This section follows a search for the biaxial strain in the (001) plane that brings the strain normal to the plane of TiW (Cmmm) to 1.097 %, with a tolerance of 0.200 %, based on PBEsol runs in the unnamed code. Runs are available at -2, -1, +1 and +2 % and at no other settings, which means the setting in question can only be one of these.

The initial run is made at +2 % and gives -2.298 %. It is known that a crystal that is stretched in a plane usually gets thinner across it. With the current value too low, this pointed the search toward -1 %, and the run there gave 1.205 %. Since the value is within the tolerance, the search ends at this run, having used two runs in total. Between the runs, a value of exactly 1.097 % would correspond to about -0.91 %.